Films that contain cadmium: screening by ionisation energy

The aim is to find which of 8 films that contain cadmium has an ionisation energy of 7.998 eV, within 0.100 eV. The ionisation energy is calculated for one candidate at a time with PBEsol in Quantum ESPRESSO. For each candidate, the mean nearest-neighbour distance has been determined in earlier calculations:

```
candidate        crystal structure    film  mean nearest-neighbour distance (Å)
Cd3Te2Se(010)                 Imm2  20.2 Å                               2.6893
CdF2(111)                 fluorite  15.6 Å                               2.3348
MgCd2AsP(11-20)               P3m1   8.4 Å                               2.6207
CdHgTeSe(11-20)               P3m1   6.7 Å                               2.6451
CdS(11-20)                wurtzite   4.1 Å                               2.4464
Cd2TeSe(100)                P4/nmm   4.2 Å                               2.6722
ZnCdTe2(11-20)                P3m1   6.6 Å                               2.6401
CaCdF4(100)                   C2/m  18.7 Å                               2.3278
```

Previous results for films that contain cadmium show mean nearest-neighbour distance and ionisation energy varying in opposite directions in most cases, those with a larger mean nearest-neighbour distance having a lower ionisation energy. This was used to direct the search. Starting with Cd3Te2Se(010), the calculated value is 5.304 eV. To raise the result, a candidate with a smaller mean nearest-neighbour distance is selected: CdS(11-20) (2.4464 Å), giving 6.141 eV. The value falls short of the target. The next candidate therefore has a smaller mean nearest-neighbour distance: CaCdF4(100), at 2.3278 Å, which gives 8.056 eV. Its value lies within the tolerance, and it is thus the crystal sought.